We search 12 crystals that contain nitrogen for a shear modulus of 28.6 GPa, within 6.0 GPa. The calculations use PET-OMAD-S in UPET. One candidate is done at a time. Below is the formation energy for each candidate, taken from earlier calculations.

| candidate | formation energy (eV/atom) |
|---|---|
| GaInB6P4N4 (Cm) | -0.151 |
| Hf3Ti4N7 (C2/m) | -1.932 |
| ScBN2 (Pna2_1) | -1.295 |
| Zr2Hf2C3N (I4/mmm) | -1.275 |
| TaNb5C2N4 (C2/m) | -1.032 |
| ZrTi2N3 (P2/m) | -1.911 |
| BaSr3Br2N2 (Pm) | -1.390 |
| TlAu3IN (P3m1) | 0.421 |
| CdCN2 (I-42d) | 0.077 |
| Al2GaN3 (P3m1) | -1.182 |
| ZrW2MoN4 (P3m1) | -0.718 |
| LiCdN (half-Heusler) | -0.025 |

Earlier results for crystals that contain nitrogen show a trend. Those with a higher formation energy mostly have a lower shear modulus. This guides the choice.

1. The first candidate is ScBN2. Its shear modulus comes out at 69.9 GPa.
2. The result is above the target. So the next pick is ZrW2MoN4, with a higher formation energy of -0.718 eV/atom. It gives 213.2 GPa.
3. With ZrW2MoN4 the result got worse, not better. So the formation energy is not the whole story. The search continues. Since the result is too high, the next candidate has a higher formation energy. This is TlAu3IN, with 0.421 eV/atom. Its result: 6.6 GPa.
4. Draw a straight line through the last two results. The target falls at a formation energy of roughly 0.300 eV/atom. Next: CdCN2, with 0.077 eV/atom. It gives 11.0 GPa.
5. The result is below the target. So the next pick is GaInB6P4N4, with a lower formation energy of -0.151 eV/atom. It gives 75.8 GPa.
6. From the last two results, a straight line gives a formation energy of about 0.015 eV/atom. The candidate LiCdN, at -0.025 eV/atom, is nearest. It gives 30.3 GPa.

The result is within the tolerance. The search ends with this crystal.